Finding the biaxial strain in its plane that gives ReMoS4 (single layer) a chosen density of states near the Fermi level

We want the density of states near the Fermi level of ReMoS4 (single layer) to come to 0.449 states/eV per atom, give or take 0.004 states/eV per atom, by changing the biaxial strain in its plane. Each run is a calculation with PBEsol in the unnamed plane-wave code. Only the following settings are available for runs: -3, -1.5, 0, +1.5 and +3 %.

Starting at 0 %, we find 0.493 states/eV per atom. This is too high, and one run cannot tell us which way to go. A second run at +1.5 % gives 0.543 states/eV per atom. From a straight line through the last two points we estimate -1.3 %. The closest setting available is -1.5 %, giving 0.459 states/eV per atom. We moved in the right direction, but not far enough. The next run, at -3 %, gives 0.438 states/eV per atom. The available settings -3 % and -1.5 % are neighbours, and the target of 0.449 states/eV per atom lies between their results, yet neither result is within the tolerance. The closest of the two is -1.5 %, with 0.459 states/eV per atom. A straight line between the two results reaches the target at about -2.2 %.